### Which of the crystals that contain copper has the wanted band gap?

Which of 9 crystals that contain copper has a band gap of 2.11 eV, within 0.09 eV? To answer this, we calculate the band gap with r2SCANh in the unnamed code, one candidate at a time. Before these calculations, the structures had been relaxed with another method, PBE.

For each candidate we already know the mean atomic mass, as the following table shows.

| candidate | mean atomic mass (u) |
|---|---|
| AlInCu2O4 (P-3m1) | 42 |
| ZnCdCu2F8 (Cccm) | 38 |
| ScInCu2O4 (P-3m1) | 44 |
| ZnCdCu2F8 (Cmme) | 38 |
| NaCuTe (P4/nmm) | 71 |
| AlInCu2Se4 (P-3m1) | 73 |
| GaInCu2O4 (P-3m1) | 47 |
| ZnCdCu2F8 (I422) | 38 |
| AlInCu2S4 (P-3m1) | 50 |

For crystals that contain copper, a higher mean atomic mass has mostly gone together with a smaller band gap in earlier results. We use this to decide which candidate to try. Our first choice is AlInCu2Se4, and its band gap turns out to be 1.57 eV. That is too low, so the next candidate should have a lower mean atomic mass: NaCuTe, at 71 u. It gives 1.78 eV. Below the target: a lower mean atomic mass is needed, and AlInCu2S4, at 50 u, gives 2.14 eV. So the answer is AlInCu2S4, with a value of 2.14 eV. The search needed three runs.